## HgSe (zinc blende): the uniaxial strain along z required for a specified pressure

We searched for the uniaxial strain along z that brought the pressure of HgSe (zinc blende) to 0.7 GPa, within 0.1 GPa, using PBE calculations performed with the unnamed plane-wave code. The grid of settings comprised -3, -2.5, -2, -1.5, -1, -0.5, +0.5, +1, +1.5, +2, +2.5 and +3 % only.

A first calculation was made at -2.5 % and gave 1.1 GPa. The result was too high. It is known that stretching a crystal lowers the pressure in it. The search therefore moved to -1 %, and this run gave 0.4 GPa. A straight line through the last two runs reached the target at about -1.64 %. The nearest available setting was -1.5 %, which gave 0.7 GPa. The value was within the tolerance, and the search was complete after three runs.